## Screening crystals that contain titanium for a target maximum zone-centre phonon frequency without LO shift

Target: a maximum zone-centre phonon frequency without LO shift of 753 cm⁻¹, within 20 cm⁻¹, among 9 crystals that contain titanium. Each candidate is calculated with MACE-MPA-0 in MACE, one after the other. Earlier calculations provide the mean nearest-neighbour distance for the candidates as follows.

```json
[
  {"candidate": "TiO2", "structure": "rutile", "mean nearest-neighbour distance (Å)": 1.960},
  {"candidate": "La2TiCuO6", "structure": "Fm-3m", "mean nearest-neighbour distance (Å)": 2.113},
  {"candidate": "NaTi2PC", "structure": "P4mm", "mean nearest-neighbour distance (Å)": 2.260},
  {"candidate": "Ti2MoN3", "structure": "Immm", "mean nearest-neighbour distance (Å)": 2.105},
  {"candidate": "LaTiSeO2", "structure": "P4/mmm", "mean nearest-neighbour distance (Å)": 2.275},
  {"candidate": "TiAlWC", "structure": "R3m", "mean nearest-neighbour distance (Å)": 2.267},
  {"candidate": "TiNb3O8", "structure": "Pmmm", "mean nearest-neighbour distance (Å)": 2.023},
  {"candidate": "HfTi2CN2", "structure": "P-3m1", "mean nearest-neighbour distance (Å)": 2.172},
  {"candidate": "MgTi2Ga", "structure": "I-4m2", "mean nearest-neighbour distance (Å)": 2.808}
]
```

Earlier results for crystals that contain titanium show that those with a larger mean nearest-neighbour distance mostly have a lower maximum zone-centre phonon frequency without LO shift. The search uses this to choose the next candidate. For MgTi2Ga, the first candidate, the result is 311 cm⁻¹. The result lies below the target. Next is La2TiCuO6, whose mean nearest-neighbour distance of 2.113 Å is smaller, and the calculation gives 750 cm⁻¹. The result is close enough to the target, and the search stops at this crystal.